This search goes through 9 crystals of space group Pm that contain sulfur to find a longitudinal speed of sound of 2.92 km/s, within 0.07 km/s. We calculate the longitudinal speed of sound with PET-MAD-S 1.6+D3(BJ) in UPET 0.3.1 for one crystal at a time. The known mean atomic mass of all candidates appears in the following table.

| candidate | mean atomic mass (u) |
|---|---|
| ZnHg3SeS3 | 105.29 |
| Mg3CdSe2S2 | 50.92 |
| Hg4Se3S | 133.92 |
| In4SeS3 | 79.30 |
| Mg4TeSeS2 | 45.99 |
| Mg2Cd2TeSeS2 | 68.02 |
| BaSr7Zn4S12 | 58.20 |
| Ba5Sr3Zn4S12 | 66.49 |
| In4TeS3 | 85.38 |

Among crystals of space group Pm that contain sulfur, a higher mean atomic mass mostly goes with a lower longitudinal speed of sound, as earlier results show. The search uses this to choose its candidates.

The search starts with Mg2Cd2TeSeS2, whose longitudinal speed of sound comes out as 4.12 km/s.

This is too high, so the next candidate has a higher mean atomic mass: Hg4Se3S, with 133.92 u. It gives 2.93 km/s.

This crystal is therefore the one the search looks for.